### Target mean nearest-neighbour distance search in crystals that contain gallium

Which of 12 crystals that contain gallium has a mean nearest-neighbour distance of 2.580 Å, within 0.030 Å? The mean nearest-neighbour distance is calculated with PBEsol in the unnamed code, one candidate at a time. Each candidate's mean atomic mass is known in advance and listed below.

| candidate | structure | mean atomic mass (u) |
|---|---|---|
| Al3GaCd4As4S4 | R3m | 64.26 |
| GaIn3Sb2P2 | R3m | 89.96 |
| Ga3AsP2 | Cc | 57.67 |
| Al2Ga3InAs6 | Cm | 68.96 |
| Sc2AlGaO6 | R3 | 28.26 |
| GdGa3O6 | R3 | 46.24 |
| AlGa2Cu3O6 | C2/m | 37.76 |
| Ga13Fe | C2/m | 68.73 |
| AlGa2InO6 | P-3m1 | 37.72 |
| Y2GaInN4 | R3m | 52.30 |
| ZrAlGa2 | Heusler | 64.41 |
| Ga2AsP | I-42d | 61.34 |

For crystals that contain gallium, a higher mean atomic mass has mostly gone with a larger mean nearest-neighbour distance in earlier results. The choice is guided by that.

For Ga2AsP, the first candidate, the mean nearest-neighbour distance is 2.382 Å. That is too low, so a crystal with a higher mean atomic mass is next: Al2Ga3InAs6, whose mean atomic mass is 68.96 u. It gives 2.462 Å. Since the result falls short of the target, GaIn3Sb2P2 follows, with a higher mean atomic mass of 89.96 u, and yields 2.569 Å. With a result matching 2.580 Å, this crystal is the one looked for. It took three runs.